### Search over biaxial strain in the (001) plane for a target minimum optical phonon frequency in CoNiSi4 (P4/mmm)

The question is at which biaxial strain in the (001) plane the minimum optical phonon frequency of CoNiSi4 (P4/mmm) reaches 204.5 cm⁻¹, within 1.0 cm⁻¹. Calculations with PBEsol in the unnamed plane-wave code answer it. Runs are available only at -4.5, -3, -1.5 and 0 %.

At 0 %, the first run gives 184.8 cm⁻¹. The starting setting was the most extreme one available. Its value fell short of the target. Settings on the far side do not exist, so the search moved the other way. With -3 %, the value is 205.0 cm⁻¹. This value lies close enough to the target of 204.5 cm⁻¹. The search is complete.